## Finding a crystal with the right band gap among crystals of space group R32

Here we search 11 crystals of space group R32 for one with a band gap of 3.67 eV, with a tolerance of 0.10 eV. Each step is a PBEsol calculation in GPAW for a single candidate. Before these calculations, the crystal structures had been relaxed with a different method, PBE. For every candidate, the mean atomic mass is already known. The table lists it.

```
candidate  mean atomic mass (u)
Zn5Sb                      74.8
BaZrAl2O6                  37.9
Au5Bi                     199.0
CdSiO3                     37.7
SrZrAl2O6                  32.9
Ca2SiCO6                   21.6
VW2N3                      76.8
CaZrAl2O6                  28.1
LuScO3                     53.6
LaIn2BO6                   47.5
MgSnO3                     38.2
```

Earlier results tell us something helpful about crystals of space group R32: those with a higher mean atomic mass mostly have a smaller band gap. We let this guide the search.

We start with CdSiO3. The calculation gives 1.48 eV. Since the value falls short, we look for a lower mean atomic mass. CaZrAl2O6 has 28.1 u, and its result is 3.63 eV. After two runs, we have our answer: CaZrAl2O6, with 3.63 eV, meets the target of 3.67 eV.